The aim was to find the biaxial strain in the (001) plane that brings the density of HfGeO4 (Cmmm) to 7.860 g/cm³, within a tolerance of 0.020 g/cm³, on the basis of LDA calculations carried out in SIESTA 5.4.2. Runs can be carried out only at -1, 0, +1 and +2 %, with no intermediate settings.

Starting at 0 %, we obtain 8.082 g/cm³.

With the current value too high, the choice of the next setting follows from the fact that stretching a crystal usually lowers its density. Accordingly, +1 % is calculated next and yields 7.973 g/cm³.

According to a linear estimate from the last two runs, the target is reached at about +2.0 %. At +2 %, the closest available setting, we find 7.864 g/cm³.

This agrees with the target of 7.860 g/cm³ within the tolerance, and the search therefore ends here.

For completeness, every run discussed in this section is collected in the following table in chronological order.

```
strain (%)  density (g/cm³)
0                     8.082
1                     7.973
2                     7.864
```